The task is to find the share of Pt replaced by Pd at which Cs2Pt3S4 (Fmmm) has a mean nearest-neighbour distance of 2.6416 Å. A result within 0.0008 Å counts. We use PET-MAD-S 1.6 in UPET. The available settings are 0, 33.3, 66.7 and 100 %. No values in between can be computed here.

We start at 66.7 %. The result is 2.6506 Å.

Too high. We need a second point to see which way the value moves. At 100 % it is 2.6410 Å.

The result lies within the tolerance. The search is over after two runs.